**Search over biaxial strain in the (001) plane for a target mean nearest-neighbour distance in VBe12 (I4/mmm)**

We search for the biaxial strain in the (001) plane at which the mean nearest-neighbour distance of VBe12 (I4/mmm) reaches 2.139 Å within 0.001 Å, using PBEsol calculations in GPAW 26.7.0. The available settings are limited to -1, -0.5, 0, +0.5 and +1 %.

Our starting point is 0 %, with a result of 2.149 Å. So far the result is too high. From physics, stretching a crystal usually moves its atoms apart. This points to -1 %, and the run gives 2.139 Å. The result meets the target of 2.139 Å within the tolerance, so the search stops after two runs.